The target is an electron affinity of 4.20 eV, with a tolerance of 0.09 eV. There are 12 sheets that contain sulfur to choose from. We calculate them one at a time, with r2SCAN+rVV10 in VASP 6.6.1. Before these calculations, the structures were relaxed. The method used for that step was r2SCAN+D3(BJ).

The next table shows one known value per candidate. It is the band gap, taken from earlier calculations.

\begin{tabular}{lrr}
\hline
candidate & form & band gap (eV) \\
\hline
HfTiSe2S2 & 2 layers & 0.34 \\
Sb2S3 & single layer & 1.54 \\
Hf2TeSe2S & single layer & 0.41 \\
WSeS & single layer & 1.83 \\
LuBiS2O & single layer & 0.98 \\
Bi2S3 & 2 layers & 1.10 \\
HfSnS4 & single layer & 0.70 \\
HfSeS & single layer & 1.02 \\
WMo3S8 & single layer & 1.81 \\
ZrHf2TiS8 & 2 layers & 0.92 \\
ZrSnS4 & 2 layers & 0.56 \\
Bi2S2O & 2 layers & 0.89 \\
\hline
\end{tabular}

We can use earlier results for sheets that contain sulfur. In these, a larger band gap usually comes with a smaller electron affinity. So the band gap helps us choose. First we calculate HfTiSe2S2. The result is 5.53 eV. The result is above what we want. We turn to Bi2S3, which has a larger band gap of 1.10 eV. Its calculation gives 5.27 eV. The target is lower than this. We move to a crystal with a larger band gap. That is WMo3S8, at 1.81 eV. The result is 4.29 eV. This crystal fits. The search is over.